Target: a density of states near the Fermi level of 0.552 states/eV per atom, within 0.020 states/eV per atom. Candidates: 9 crystals of four elements. Method: TPSS in VASP, one candidate per run. Before these calculations, all structures had been relaxed with r2SCAN+D3(BJ).

For guidance, the mean atomic mass of each candidate is given here.

```
candidate	structure	mean atomic mass (u)
NbMo2Se3S3	P3m1	68.66
ScIn2AsP2	P-6m2	68.58
Ta2MoSe4S2	P3m1	93.09
GaHgSeS	R3m	95.34
AlB3SbN3	Pmm2	27.90
Ta2SnSe4S2	P3m1	95.62
Ta2WSe4S2	P3m1	102.86
Ta2ReSe4S2	P3m1	103.12
NbPtTe2Se2	Pm	116.85
```

Among crystals of four elements, earlier results link a higher mean atomic mass to a higher density of states near the Fermi level in most cases. The search uses this. For Ta2ReSe4S2, the first candidate, the density of states near the Fermi level comes out as 0.706 states/eV per atom. The value exceeds the target, which points to a lower mean atomic mass. Ta2MoSe4S2, with 93.09 u, gives 0.531 states/eV per atom. A linear estimate gives a mean atomic mass of about 94.29 u for the target. Among those left, GaHgSeS with 95.34 u is closest, and its value is 0.555 states/eV per atom. The search ends here. This crystal meets the target of 0.552 states/eV per atom.